Which of 15 crystals that contain aluminium has an elastic constant C44 of 44 GPa within 5 GPa? The elastic constant C44 is calculated with PBE in VASP, one candidate at a time.

From earlier calculations, the candidates have the following formation energies.

```
candidate	structure	formation energy (eV/atom)
NbAlC2	R-3m	-0.09
YAlO3	cubic perovskite	-3.20
Al3Ga2AsP4	R3m	-0.51
Al2GaIn2Sb5	R3m	-0.13
Al3SbAs2	P3m1	-0.34
GaAlAs2	P-4m2	-0.41
AlCoAgPt	P4mm	-0.16
Sc3AlSi	Pm-3m	-0.14
Ba2TaAlO6	P4/mmm	-2.94
Sc2AlN3	P-3m1	-1.62
MnAlCoSi	F-43m	-0.44
AlGa4Sb5	I-4m2	-0.16
Al2In4As3P3	P3m1	-0.30
Sc3AlN4	P4/mmm	-1.65
Al3GaIn2Sb6	P3m1	-0.12
```

The choice uses the trend found earlier for crystals that contain aluminium: a higher formation energy mostly comes with a lower elastic constant C44.

We start with Al2In4As3P3, whose elastic constant C44 comes out as 26 GPa.

This is too low, so a crystal with a lower formation energy follows: Al3Ga2AsP4 (-0.51 eV/atom), which gives 41 GPa.

This result is within tolerance of the target, so this is the crystal sought.